This search goes through 10 crystals that contain gold to find one with a mean nearest-neighbour distance of 2.34 Å, within 0.03 Å. Candidates are calculated one by one with PET-MAD-S 1.6, using UPET.

We already know the mean atomic mass of each candidate. These values are listed here.

| candidate | mean atomic mass (u) |
|---|---|
| Cu2AgAu (I4/mmm) | 108.0 |
| Zr3Au (Pm-3n) | 117.7 |
| AlAuMo2O8 (P2) | 45.3 |
| InAu2Bi (P-6m2) | 179.4 |
| TlAuTe2 (I-4m2) | 164.1 |
| Rb2GaAuH6 (Fm-3m) | 44.4 |
| InAuPd2Sn (P3m1) | 128.7 |
| GaAuS3 (Cc) | 72.6 |
| AuHg2Bi (F-43m) | 201.8 |
| AlAuSe2 (P3m1) | 95.5 |

To decide which candidate to try, we use what is known about crystals that contain gold. Earlier results show that those with a higher mean atomic mass mostly have a larger mean nearest-neighbour distance.

The first calculation is for Cu2AgAu and gives 2.70 Å.

This is too high, so the next candidate should have a lower mean atomic mass. We take GaAuS3, whose mean atomic mass is 72.6 u. It gives 2.34 Å.

This result is within the tolerance, so this is the crystal being sought.